The question was which of 12 crystals of space group R32 had a volume per atom of 11.98 Å³, within 0.30 Å³. We calculated the volume per atom one candidate at a time, with SevenNet-0 in SevenNet 0.13.0.

The table below gave the mean atomic mass of each candidate, known before the search started.

| candidate | mean atomic mass (u) |
|---|---|
| RbZn2BBr2O3 | 48.32 |
| SrZrAl2O6 | 32.88 |
| LiNbO3 | 29.57 |
| SrHfAl2O6 | 41.61 |
| YAlO3 | 32.78 |
| LaLuSc2O6 | 49.98 |
| YScO3 | 36.37 |
| Nb3V3Ga2 | 71.37 |
| HfTi2N3 | 52.71 |
| SrTiAl2O6 | 28.54 |
| LaYGa2O6 | 46.33 |
| Ti3Nb3Bi2 | 105.03 |

For crystals of space group R32, earlier results suggested that when the mean atomic mass was higher, the volume per atom was mostly larger too. That steered the choice. We picked SrHfAl2O6 to start with, and it came out at 10.42 Å³. With the result below the target, we chose LaLuSc2O6, which had a higher mean atomic mass at 49.98 u, and got 13.06 Å³. We drew a straight line through the last two points, which hit the target at a mean atomic mass of about 46.56 u. The closest remaining candidate was LaYGa2O6 (46.33 u), and it came out at 11.78 Å³. That matched the target of 11.98 Å³, and the search ended after three runs.